Using PBEsol in the unnamed plane-wave code, we calculate the Debye temperature of 16 crystals that contain gallium one after the other until one reaches 368.58 K within 10.00 K. The following table gives, for every candidate, the mean nearest-neighbour distance known from earlier calculations.

| candidate | structure | mean nearest-neighbour distance (Å) |
|---|---|---|
| AlGa2InSb4 | P3m1 | 2.68 |
| Al2Ga3InAs2N4 | P1 | 2.04 |
| AlGaIr2 | P4/mmm | 2.60 |
| MgGa2Te2Se2 | C2 | 2.51 |
| AlGaIn2S6 | R3 | 2.45 |
| Al2GaInSb4 | P3m1 | 2.68 |
| Al4GaP5 | I-4 | 2.36 |
| CaGaAsO | P6_3mc | 2.12 |
| TiGaRu2 | P4/mmm | 2.61 |
| GaAg2Au | P-6m2 | 2.79 |
| GaCd2AgSe4 | I-42m | 2.50 |
| GaCu2BSe4 | I-4 | 2.20 |
| Ga2BSbAs2 | P3m1 | 2.29 |
| LaScAlGaO6 | R3 | 1.98 |
| TaGaN2 | P3m1 | 1.98 |
| Ga2Cu2SeS3 | C2 | 2.29 |

The choice of the next candidate follows a trend seen in earlier results for crystals that contain gallium: a larger mean nearest-neighbour distance mostly comes with a lower Debye temperature. For Al2Ga3InAs2N4, our first candidate, the calculation yields 472.32 K. We are above the target and move to Ga2BSbAs2, whose mean nearest-neighbour distance of 2.29 Å is larger. This gives 366.10 K. This is the crystal the search looks for, and the search ends after two runs.